Finding the strain along [001] under uniaxial stress at which Nb2O5 (C2/m) reaches a target maximum zone-centre phonon frequency without LO shift

Goal: find the strain along [001] under uniaxial stress that gives Nb2O5 (C2/m) a maximum zone-centre phonon frequency without LO shift of 849 cm⁻¹, to within 1 cm⁻¹. Method: HISS in the unnamed plane-wave code. The available settings are -3, -2, -1 and 0 %. No other values can be run.

The search begins at -2 %, where the value is 853 cm⁻¹. This is too high. One run does not show which way to go. So a second run is made at -1 %. It gives 857 cm⁻¹. From the last two runs, a linear estimate gives about -3.0 %. The closest setting we can use is -3 %. This gives 849 cm⁻¹. That is close enough to 849 cm⁻¹. We stop here.